# Target band gap of SnS2 (CdI2 type) and the corresponding number of layers

The task is to find the number of layers at which the band gap of SnS2 (CdI2 type) reaches 1.386 eV, to within 0.009 eV. Calculations with PBE+D3(BJ) in Quantum ESPRESSO 7.5 are used to answer it. Runs are limited to 1, 2, 3 and 4 layers, and no intermediate settings are available.

At 2 layers the result is 1.510 eV. This is too high, and a single run does not show which way to go, so a second run was made at 4 layers. It gives 1.392 eV. The value falls within tolerance, which concludes the search after two runs.